We searched for the pressure that brings the Grüneisen parameter of HfN (rock salt) to 1.810 within 0.006, using PBEsol in VASP. Runs are available only at 0, 3, 6 and 12 GPa.

At 0 GPa, the starting value is 1.847. With the first run at an extreme setting and its value too high, the search can only continue to one side. 6 GPa gives 1.779. A linear estimate from the last two runs puts the target at about 3.3 GPa, so we run the closest setting, 3 GPa, and get 1.812. The target, 1.810, is met within tolerance, and the search ends.